This memo covers a search through 9 crystals that contain silicon for a band gap of 1.9 eV, with a tolerance of 0.1 eV. I run AM05 calculations in VASP on one candidate at a time. All structures used here had already been relaxed with PBEsol.

Known values of the mean atomic mass for all candidates:

```json
[
  {"candidate": "NiPdSiGe (P2_1/m)", "mean atomic mass (u)": 66.46},
  {"candidate": "CoPtSiGe (P2_1/m)", "mean atomic mass (u)": 88.68},
  {"candidate": "Li2WSiO6 (P4/m)", "mean atomic mass (u)": 32.18},
  {"candidate": "SiC (R3m)", "mean atomic mass (u)": 20.05},
  {"candidate": "Si4Ge3SnC8 (R3m)", "mean atomic mass (u)": 34.06},
  {"candidate": "SiSn3O8 (C2/m)", "mean atomic mass (u)": 42.68},
  {"candidate": "Si7C (Amm2)", "mean atomic mass (u)": 26.08},
  {"candidate": "Si4SnC5 (I-4)", "mean atomic mass (u)": 29.11},
  {"candidate": "Ti4Co7Si6 (Im-3m)", "mean atomic mass (u)": 45.44}
]
```

Earlier results for crystals that contain silicon show that those with a higher mean atomic mass mostly have a smaller band gap. This relation guides the choice among the candidates.

The first calculation, for Li2WSiO6, gives a band gap of 1.7 eV. Since the result is below the target, I picked a crystal with a lower mean atomic mass: Si7C, at 26.08 u. It gives 0.0 eV. With Si7C the result moved away from the target. So mean atomic mass alone does not settle it, and I continue. Since the result is below the target, I picked a crystal with a lower mean atomic mass: SiC, at 20.05 u. It gives 1.9 eV. This crystal meets the criterion, so I stopped after three runs.